Which of 11 crystals that contain calcium has a density of 5.007 g/cm³, within 0.200 g/cm³? The density is calculated with PET-OMat-S in UPET, one candidate at a time.

The table below lists the mean atomic mass of every candidate, known beforehand.

```
candidate,structure,mean atomic mass (u)
CaLiBi,P4/nmm,85.33
CsCaBr3,cubic perovskite,82.54
CaPbBi2,P4/mmm,166.31
Ca3Ag3As2P,P-6,69.41
Sr2CaTeO6,C2/m,43.89
Ca2AgGe,Amm2,65.16
SrCaN,P2/c,47.24
CaHfCu10,P6/mmm,71.17
CaZn2Sb2,P-3m1,82.87
Ca4NbSbS8,C2/m,45.10
Ca3La3Sn2,Pmmm,96.80
```

For crystals that contain calcium, earlier results link mean atomic mass and density: where the mean atomic mass is higher, the density is mostly higher. This trend guides the choice.

1. Starting with CaZn2Sb2, the density comes out as 5.257 g/cm³.
2. This is too high, so the next candidate has a lower mean atomic mass: CaHfCu10, at 71.17 u. It gives 8.212 g/cm³.
3. The rule of thumb fails for CaHfCu10, whose result moved away from the target. The mean atomic mass is therefore not the only thing that counts. Since the result exceeds the target, Sr2CaTeO6 is chosen next for its lower mean atomic mass of 43.89 u. Its value is 5.055 g/cm³.

Sr2CaTeO6 reaches the target, at 5.055 g/cm³, after three runs in total.